## Identifying a crystal with the target maximum gap near the Fermi level among tin-doped crystals

Candidates from 9 tin-doped crystals are calculated one by one with PBEsol in VASP until one has a maximum gap near the Fermi level of 1.6 eV within 0.1 eV. The table lists the distance to the site's neighbours of each candidate from previous calculations.

```
candidate  crystal structure                                                                 defect  mean distance to neighbours (Å)
Ba2ZrTiO6               P4mm                                             Sn-doped, cell of 40 atoms                             2.06
Cs2PbO3               Cmc2_1                                             Sn-doped, cell of 36 atoms                             2.07
Sc2AlInN4               Pmm2                                             Sn-doped, cell of 32 atoms                             2.24
AlSb                wurtzite  Sn-doped, −0.75% biaxial strain in the (0001) plane, cell of 36 atoms                             2.63
GaN                   Cmc2_1  Sn-doped, −1.2% biaxial strain in the (11-20) plane, cell of 32 atoms                             2.08
Al2GaInO6              P-3m1                                             Sn-doped, cell of 40 atoms                             2.03
B3Sb2P                  P3m1     Sn-doped, +1% biaxial strain in the (0001) plane, cell of 24 atoms                             2.25
Si7Ge                  P-43m                                             Sn-doped, cell of 32 atoms                             2.54
MgSiAs2                I-42d                                             Sn-doped, cell of 32 atoms                             2.60
```

Since earlier results for tin-doped crystals show that a larger distance to the site's neighbours mostly goes with a smaller maximum gap near the Fermi level, the choice follows this trend.

For the first candidate, Sn-doped Si7Ge, the maximum gap near the Fermi level is 0.2 eV.

Being too low, the result calls for a smaller distance to the site's neighbours. Sn-doped GaN, with 2.08 Å, gives 1.6 eV.

This is the crystal sought, and the search ends.